To find, among 10 crystals that contain tin, the one with a mean nearest-neighbour distance of 2.41 Å, within 0.02 Å, I calculated the candidates one by one using HSE06 in the unnamed code. I started from the known mean atomic mass of each candidate, listed in the table below.

```
candidate            mean atomic mass (u)
Cu2AgSn3 (R-3c)                        99
Cu2AuSn (Amm2)                        111
ZnCu2SnSe2S2 (Fmm2)                    67
LaSnO (P4/nmm)                         91
Be2GeSnAs4 (I-4)                       64
SiSnP2 (I-42d)                         52
MgSn2Bi2 (R-3m)                       136
GeSnSe4 (I-4)                          85
ZnSnAsP (R3m)                          72
Zn2SiSnO6 (R3)                         37
```

For crystals that contain tin, earlier results show the mean atomic mass and mean nearest-neighbour distance mostly rise together: where the mean atomic mass is higher, the mean nearest-neighbour distance is mostly larger as well. That guided the choice.

1. My first choice was ZnCu2SnSe2S2, and its mean nearest-neighbour distance turned out to be 2.37 Å.
2. Since the result was below the target, I moved to GeSnSe4, with a higher mean atomic mass of 85 u, and got 2.39 Å.

That matches 2.41 Å, so this crystal is the one the search was after.